**Which of the crystals of space group P-62m has the effective hole mass we are after?**

We have 11 crystals of space group P-62m and want one whose effective hole mass is 1.267 mₑ, give or take 0.100 mₑ. The effective hole mass is calculated with VASP at the PBEsol level, one crystal at a time.

The table below lists the minimum direct gap of each candidate, taken from earlier calculations.

| candidate | minimum direct gap (eV) |
|---|---|
| Mg4AsI5 | 1.281 |
| Ba2H3NO6 | 2.558 |
| Mg2SnF6 | 4.084 |
| NaO | 2.273 |
| NaSrSb | 0.939 |
| LiO | 2.835 |
| Ca2H3NO6 | 3.312 |
| NaSrP | 1.252 |
| Mg4AsBr5 | 1.907 |
| Cs5AgTe3 | 1.231 |
| NaCaP | 1.276 |

For crystals of space group P-62m, earlier results suggest that the effective hole mass is mostly larger where the minimum direct gap is larger. This is our guide in choosing the next candidate.

We begin with Mg2SnF6, which gives an effective hole mass of 2.877 mₑ.

Too high. Following the rule of thumb, we move to a smaller minimum direct gap and try Ba2H3NO6 (2.558 eV), which gives 1.273 mₑ.

We have found it: Ba2H3NO6 gives 1.273 mₑ after two runs.